### Finding a crystal of a chosen minimum direct gap among crystals that contain tellurium

The 11 candidates are crystals that contain tellurium, and the aim is a minimum direct gap of 2.5 eV within 0.1 eV. Calculations use HSE06@PBE in GPAW 26.7.0, one candidate per run. Prior to these calculations, all structures had been relaxed with PBEsol. The mean atomic mass of each candidate is already known and is listed below.

| candidate | structure | mean atomic mass (u) |
|---|---|---|
| Pb7Te2S5 | C2/m | 133.3 |
| SnPbTeSe | R3m | 133.1 |
| Sr3TeO2 | P-3m1 | 70.4 |
| LiGaTe2 | I-42d | 83.0 |
| BiSbTe2Se | Cm | 133.0 |
| Ca3Te2Se | P-6m2 | 75.7 |
| CdSnTe2 | P-4m2 | 121.6 |
| Zn3TeO6 | R3 | 42.0 |
| LiInTe | Pnma | 83.1 |
| Mg2HgTe2Se | Imm2 | 97.2 |
| Na2Li2TeO | R-3m | 33.9 |

The choice was guided by earlier results for crystals that contain tellurium: where the mean atomic mass is higher, the minimum direct gap is mostly smaller. A first calculation, for Mg2HgTe2Se, gives 1.8 eV. The value lies below the target. A lower mean atomic mass is therefore sought, and Ca3Te2Se, at 75.7 u, gives 3.4 eV. The last two results, joined by a straight line, point to a mean atomic mass of about 87.8 u. Nearest among those left is LiInTe (83.1 u), which gives 1.3 eV. A straight line through the last two results puts the target at a mean atomic mass of about 78.9 u. Of those left, LiGaTe2 comes nearest (83.0 u) and gives 2.5 eV. This crystal matches the target, so the search is stopped. Total: four runs.